### Finding the strain along [0001] under uniaxial stress that gives Li8PbO6 (R-3) a chosen transverse strain

We want to find the strain along [0001] under uniaxial stress at which Li8PbO6 (R-3) has a transverse strain of −0.18 %, give or take 0.03 %. To do so, we run calculations with SevenNet-0+D3(BJ) in SevenNet. The calculations can only be carried out at a fixed set of settings, namely -1.6, -0.8, +0.8 and +1.6 %.

A first calculation at −1.6 % yields 0.37 %. The value so far is too high. Since a crystal that is stretched in one direction usually shrinks across it, the next setting to try is +0.8 %, on the side this points to. It gives −0.17 %. At +0.8 % the result is −0.17 %, which meets the target of −0.18 %. The search took two runs.